## Selection of a crystal of prescribed minimum direct gap from crystals that contain arsenic

For 10 crystals that contain arsenic, the minimum direct gap is computed candidate by candidate with PBE+rVV10L in VASP 6.6.1 until one reaches 0.85 eV within 0.07 eV. Structural relaxation was performed with PBEsol before the property calculations.

Known values of mean atomic mass for all candidates are as follows.

```
candidate   structure  mean atomic mass (u)
AlGaInAs3        Imm2                  72.7
AlGa2As3         Imm2                  65.2
As4N3F3          C2/m                  39.9
GaAl3As4         P3m1                  56.3
AlInAs2         F-43m                  72.9
RbYCdAs2       Cmc2_1                  87.3
Mg2As2O7         C2/m                  28.2
AlGa2SbAs2       Imm2                  73.0
Li3AsO4        I4/mmm                  20.0
Cd2As2O7         C2/m                  44.2
```

Previous results for crystals that contain arsenic establish a tendency for the minimum direct gap to be smaller where the mean atomic mass is higher. The search makes use of this.

1. Initial candidate: Cd2As2O7, with 2.20 eV.
2. This is above the target, so the next candidate has a higher mean atomic mass: AlGa2SbAs2, with a mean atomic mass of 73.0 u. It gives 0.42 eV.
3. A straight line through the last two results places the target at a mean atomic mass of about 66.0 u. The closest remaining candidate is AlGa2As3 (65.2 u), which gives 0.86 eV.

This crystal is therefore identified as the one sought, and no further candidates are examined.